The question here is at which biaxial strain in the (0001) plane the volume per atom of Nb7Co6 (R-3m) reaches 14.23 Å³, within 0.04 Å³, and we answer it with PET-MAD-S 1.6 calculations in UPET. What we have to work with is a fixed set of settings, namely 0, +1.5, +3 and +4.5 %.

We start at +3 %, which gives 14.73 Å³. The value so far is too high, and since stretching a crystal usually gives it more volume, the next setting to try is +1.5 %, which gives 14.48 Å³. A straight line through the last two runs reaches the target at about 0.0 %. The nearest setting we can use is 0 %, and it gives 14.23 Å³. This lands close enough to 14.23 Å³, so we are done after three runs.